The question was which of 11 crystals that contain potassium reaches a band gap of 6.549 eV within 0.200 eV, and we answered it by calculating one candidate at a time with revTPSS in VASP. Before the calculations, the structures were relaxed with a different method, PBEsol. We already had the mean atomic mass of each candidate, listed here.

```
candidate  structure  mean atomic mass (u)
KNaNb2O6          R3                 34.39
KSbF6       P4_2/mcm                 34.36
KPd2O3          R-3m                 49.99
K5CuSe3        P-62m                 55.11
KNbCuN2        P-4m2                 44.71
K2NbBiO6        Pmm2                 47.61
K2TaNbO6          Pm                 44.80
KTaO3            R-3                 53.61
KLiBi2O6         R32                 56.00
KF         rock salt                 29.05
K2TaNbO6      P4/mmm                 44.80
```

The choice is guided by earlier results for crystals that contain potassium, in which a higher mean atomic mass mostly came with a smaller band gap.

1. A first calculation for K2NbBiO6 yields a band gap of 0.000 eV.
2. Since the result is too low, we chose KF, whose mean atomic mass is lower at 29.05 u, and obtained 6.659 eV.

That is close enough to the target, 6.549 eV, and the search ends with this crystal after two runs.